For La2TeS2 (I4/mmm), we search for the pressure that gives a lattice parameter a of 4.47 Å, within 0.01 Å, using PBEsol as implemented in VASP. We compute this quantity only at 0, 2, 4 and 6 GPa.

The first run, at 0 GPa, gives 4.53 Å.

So far the value is too high. The known trend that pressure usually shortens the lattice parameters points toward 2 GPa, and the run there produces 4.47 Å.

The result meets the tolerance, and no further runs are needed.